A search over the share of Mn replaced by Mg for a wanted net spin moment per atom of MnNi2Sn (Heusler)

The aim of this experiment is to find the share of Mn replaced by Mg at which MnNi2Sn (Heusler) has a net spin moment per atom of 0.72 μB, with a tolerance of 0.04 μB. The runs use PBEsol in FLEUR. Before these calculations, the crystal structures had been relaxed with PBE. The possible settings for a run are limited to 0, 25, 50 and 75 %, so the answer has to be found among these values.

We begin at 50 %, which yields 0.49 μB.

This is too low. One run does not show which way to move, so a second run is made at 75 %. It gives 0.23 μB.

From the last two results a linear estimate of 28 % follows. The nearest available setting to this is 25 %, which gives 0.75 μB.

The result lies close enough to the target of 0.72 μB, and the search stops after three runs.